Biaxial strain in the (001) plane and the density of Hf3NbO8 (Pm-3m)

Calculations with r2SCAN in VASP 6.6.1 show at which biaxial strain in the (001) plane the density of Hf3NbO8 (Pm-3m) comes to 10.374 g/cm³, within 0.050 g/cm³. The available settings are -3, -1.5, 0, +1.5 and +3 %. No others can be used.

The first run, at 0 %, gives 9.922 g/cm³.

A value that is too low calls for a change of setting. Since stretching a crystal usually lowers its density, the change went toward -3 %. This gave 10.388 g/cm³.

The result lies within the tolerance. No further runs are needed.